**A screen of crystals that contain scandium for a chosen net spin moment per atom**

The task was to find a crystal with a net spin moment per atom of 0.195 μB, within 0.030 μB, among 11 crystals that contain scandium. Calculations used r2SCAN in the unnamed code, one crystal after another. A prior relaxation with PBEsol supplied the crystal structures.

Earlier work had computed the density of states near the Fermi level for all candidates. The values follow.

| candidate | structure | DOS within 0.2 eV of the Fermi level (states/eV per atom) |
|---|---|---|
| YScFe4 | F-43m | 0.747 |
| ScTiO3 | R-3c | 0.236 |
| PrScZnAg | P4mm | 1.056 |
| ScVSn2 | Pmn2_1 | 0.409 |
| ScCrH2 | Pmmm | 0.288 |
| ScMnBC | P4mm | 0.351 |
| ScFeBC | P4mm | 0.439 |
| ScMnCo | Imma | 0.797 |
| Sc2AlFeO6 | Fm-3m | 0.337 |
| ScCoH2 | Pmmm | 0.433 |
| La2ScFeO6 | P4/mmm | 0.183 |

Among crystals that contain scandium, a higher density of states near the Fermi level had mostly gone with a larger net spin moment per atom in earlier results. We used this to choose. The search began with ScMnCo, which gave 0.824 μB. This was too high. We picked ScTiO3, with a lower density of states near the Fermi level of 0.236 states/eV per atom. The result was 0.200 μB. This crystal met the target of 0.195 μB. The search ended.